**Search among crystals of space group Pm-3m for a target entropy at 298 K**

The entropy at 298 K of 11 crystals of space group Pm-3m is calculated one candidate at a time, with PET-OMAD-S in UPET, until one reaches 17 J/(K·mol of atoms) within 1 J/(K·mol of atoms). Values of the volume per atom, taken from earlier calculations, are listed for all candidates.

| candidate | volume per atom (Å³) |
|---|---|
| LuRh3B | 14.023 |
| TiNb3C4 | 10.763 |
| Ba3SrCl8 | 30.657 |
| Li3AgBr4 | 21.188 |
| K4ICl3 | 34.252 |
| Ti3NbC4 | 10.188 |
| Na4ICl3 | 25.292 |
| YTi3N4 | 10.557 |
| Rb4ICl3 | 39.213 |
| Sc4SbP3 | 19.782 |
| Ba3SrS4 | 30.724 |

The choice is guided by earlier results for crystals of space group Pm-3m: a larger volume per atom usually comes with a higher entropy at 298 K.

Starting with Ti3NbC4 gives an entropy at 298 K of 14 J/(K·mol of atoms). The value lies below the target, so LuRh3B is chosen for its larger volume per atom, 14.023 Å³. It yields 33 J/(K·mol of atoms). The last two results, joined by a straight line, suggest a volume per atom of about 10.794 Å³. The nearest candidate still available is TiNb3C4 at 10.763 Å³. It gives 17 J/(K·mol of atoms). This meets the target within the tolerance, so the search ends here with this crystal.